Runs with LDA in GPAW 26.7.0 are to find the pressure at which the mean nearest-neighbour distance of LaN (rock salt) is 2.5666 Å, within 0.0030 Å. Runs are possible only at 0, 3, 6 and 9 GPa.

The first setting, 3 GPa, gives 2.5903 Å.

The result so far is too high, and pressure usually brings the atoms closer together. 6 GPa is therefore next and gives 2.5730 Å.

The step went the right way but not far enough. 9 GPa gives 2.5580 Å.

No match. The target of 2.5666 Å sits between the results for the adjacent settings 6 GPa and 9 GPa, both outside tolerance. 6 GPa is closest with 2.5730 Å. A straight line between the two results meets the target at roughly 7.3 GPa.